Searching crystals of space group Imm2 that contain selenium for a chosen density

Which of 13 crystals of space group Imm2 that contain selenium has a density of 6.150 g/cm³, within 0.090 g/cm³? To find out, we calculate the density with PBE in GPAW 26.7.0, one candidate at a time. The mean atomic mass of every candidate is already known:

```
candidate   mean atomic mass (u)
Ga2SeS2                     56.5
Zn2CdSeS2                   64.4
BaZrAu2Se4                 117.3
Cd2HgSeS2                   94.8
GeSb2Te3Se                 111.1
Zn3TeSe2                    80.3
Cd5Te2Se3                  105.4
Sn2Pb6SeS7                 111.5
Cd2HgSe3                   110.4
Pb3TeSeS                   143.4
Cd3TeSeS                    96.0
Cd3TeSe2                   103.8
TiSnAs2Se2                  79.1
```

Among crystals of space group Imm2 that contain selenium, a higher mean atomic mass has mostly gone together with a higher density in earlier results. That helps decide which candidate to try.

The first candidate is GeSb2Te3Se, with a density of 5.731 g/cm³.

That falls short of the target, which points to a higher mean atomic mass. The choice is BaZrAu2Se4, with a mean atomic mass of 117.3 u, and it comes out at 6.122 g/cm³.

With this result, the search is over: this is the crystal we wanted, found after two runs.